For InAs (wurtzite), the biaxial strain in the (0001) plane giving a volume per atom of 30.052 Å³ within 0.090 Å³ is sought through PBE calculations in VASP. We considered exclusively the values -2, -1, 0, +1 and +2 %.

Starting from 0 %, the result is 29.642 Å³.

At this stage the result is too low. It is known that stretching a crystal usually gives it more volume. The search therefore moves to +1 %, which yields 30.086 Å³. This value is within the tolerance, and the search stops here after two runs.